I wanted to find the share of Be replaced by Cu at which BeS (zinc blende) has a lattice parameter a of 4.8567 Å (tolerance 0.0200 Å), so I ran MACE 0.3.16 with MACE-MPA-0 at several settings. The settings available to me are 0, 25, 75 and 100 %, and nothing in between.

My first run, at 100 %, gave 5.2421 Å.

The value from my first run was too high, and that run had used the last setting available in that direction. That left one side only, so I tried 75 % and got 5.1585 Å.

The last step went the right way but not far enough, so I went on to 25 %. It gave 4.9903 Å.

That moved toward the target, though not enough. I continued to 0 % and got 4.8602 Å.

Close enough to the target, so I stopped here.